For Nb (bcc), I determine with r2SCAN calculations in GPAW 26.7.0 the share of Nb replaced by Ta at which the density of states near the Fermi level comes to 1.335 states/eV per atom within 0.005 states/eV per atom. The geometries come from an earlier relaxation with PBE, not from the method used for the properties. Only the settings 0, 25, 50, 75 and 100 % could be computed, so the answer has to be chosen from among them.

A first calculation at 50 % results in 1.314 states/eV per atom. Since the result is too low and one run does not indicate the direction, I add a run at 0 %, which gives 1.352 states/eV per atom.

Following a straight line through the last two runs, the target should lie near 22 %. The nearest available setting, 25 %, gives 1.332 states/eV per atom. The result agrees with 1.335 states/eV per atom within the tolerance, which concluded the search. In total I made three runs.

The runs are summarized below in the order in which they were made.

\begin{tabular}{lr}
\hline
share replaced (\%) & DOS within 0.4 eV of the Fermi level (states/eV per atom) \\
\hline
50 & 1.314 \\
0 & 1.352 \\
25 & 1.332 \\
\hline
\end{tabular}